## Progress report: searching crystals that contain sulfur for a given formation energy

Among 14 crystals that contain sulfur, I am looking for one with a formation energy of −0.94 eV/atom, within 0.09 eV/atom. I calculate the formation energy one candidate at a time with PBEsol in CP2K.

Here is the mean atomic mass of every candidate, known in advance.

```
candidate            mean atomic mass (u)
RuPbS4 (Cmmm)                        72.8
Sr2SO5 (C2/m)                        35.9
Cd4Te2SeS (Amm2)                    102.0
CdZnS2 (P3m1)                        60.5
Au8S (F-43m)                        178.6
Sc3SN2 (Immm)                        32.5
CdPb3Se2S2 (I4/mmm)                 119.5
Ge3Sn2TeSe2S2 (Cm)                   80.5
Cd2Hg2SeS3 (Cm)                     100.1
Zn3Cd2Se2S3 (R3m)                    67.5
Sr2MgSO6 (Fm-3m)                     32.8
Pb6Te3SeS2 (Pmmm)                   147.4
LiCrSeS (Cm)                         42.5
Li2BiSbS6 (R-3)                      53.7
```

I used a trend from earlier results for crystals that contain sulfur. Those with a higher mean atomic mass mostly also have a higher formation energy.

The first calculation, for RuPbS4, gives −0.01 eV/atom.

The value is above the target. I therefore chose Sc3SN2, with its lower mean atomic mass of 32.5 u, and got −2.02 eV/atom.

A straight line through the last two results puts the target at a mean atomic mass of about 54.2 u. Of the remaining candidates, Li2BiSbS6 comes nearest (53.7 u), and it gives −0.29 eV/atom.

Drawing a straight line through the two latest results suggests a mean atomic mass of roughly 45.7 u. The closest remaining crystal is LiCrSeS, at 42.5 u, which yields −0.96 eV/atom.

This crystal meets the target of −0.94 eV/atom, and I stopped the search here.